**Matching a target minimum optical phonon frequency within a set of crystals that contain phosphorus**

In this protocol the minimum optical phonon frequency of 10 crystals that contain phosphorus is calculated one crystal after the other with LDA in Quantum ESPRESSO 7.5 until one of them reaches 86.07 cm⁻¹ within 4.00 cm⁻¹. Values of the volume per atom from earlier calculations are available for all candidates and are listed below.

```
candidate          volume per atom (Å³)
Ga2PN (P-4m2)                      15.0
Al3As2P (Imm2)                     21.6
Ba2PCl (R-3m)                      32.7
Al3P2N (P3m1)                      16.5
CsBa2PBr2 (P-6m2)                  36.6
GaBP2 (P-4m2)                      15.1
In3AsP2 (I-4m2)                    25.5
Mg3P (Cu3Au type)                  18.0
OsP2 (Pnnm)                        14.4
Ga4AsP3 (Amm2)                     20.2
```

In earlier results for crystals that contain phosphorus, those with a larger volume per atom have mostly shown a lower minimum optical phonon frequency, and the selection of candidates relies on this.

We begin with CsBa2PBr2, and the calculation gives 38.72 cm⁻¹. To raise the value toward the target, a crystal with a smaller volume per atom is chosen next: In3AsP2, at 25.5 Å³, which gives 53.91 cm⁻¹. This is too low, so the next candidate should have a smaller volume per atom. We choose Ga4AsP3, whose volume per atom is 20.2 Å³, and obtain 67.09 cm⁻¹. Because the last result is too low, we move to Al3P2N, whose volume per atom of 16.5 Å³ is smaller. The calculation yields 88.16 cm⁻¹. Since the value falls inside the tolerance, the search ends here with this crystal as the one sought.